Which of 12 films with (010) faces that contain antimony has a work function of 4.10 eV, within 0.04 eV? We calculate the work function for one candidate at a time, with PBE in the unnamed plane-wave code.

Earlier calculations give the following mean nearest-neighbour distance for the candidates:

| candidate | crystal structure | film | mean nearest-neighbour distance (Å) |
|---|---|---|---|
| YbBiSb(010) | Amm2 | 9.1 Å | 3.133 |
| Ge2BiSbTe5(010) | Cm | 9.2 Å | 2.824 |
| CrSb2(010) | Pnnm | 13.8 Å | 2.731 |
| In2Ni3Sb2(010) | Cm | 4.1 Å | 2.529 |
| BaCaSb4(010) | – | 9 Å, Ba at the surface | 3.042 |
| CaSb2(010) | P2_1/m | 4.3 Å | 2.964 |
| GeSnSb2Te5(010) | Cm | 9.3 Å | 2.883 |
| Ru2SbP(010) | Pmn2_1 | 19.4 Å | 2.442 |
| InAu2Sb(010) | P2_1/m | 8.6 Å | 2.834 |
| Ge2Sb2Te5(010) | Cm | 9.2 Å | 2.814 |
| BaPd2BiSb(010) | Pmm2 | 17.1 Å | 2.867 |
| CaMgSb4(010) | – | 9 Å, Mg at the surface | 2.967 |

For films with (010) faces that contain antimony, earlier results link a larger mean nearest-neighbour distance mostly to a smaller work function. The next candidate is chosen accordingly.

We start with BaCaSb4(010). Its work function comes out as 2.82 eV. The value falls short, so we choose a smaller mean nearest-neighbour distance. In2Ni3Sb2(010), with 2.529 Å, gives 4.24 eV. Too high. We move to a larger mean nearest-neighbour distance and take CrSb2(010) (2.731 Å), which gives 4.65 eV. The result for CrSb2(010) runs against the rule of thumb, showing that mean nearest-neighbour distance is not the only factor. We continue. Since the value is too high, we pick CaSb2(010), whose mean nearest-neighbour distance is larger at 2.964 Å. The result is 4.10 eV. That matches the target of 4.10 eV, so this crystal is the one sought. The search ends after four runs.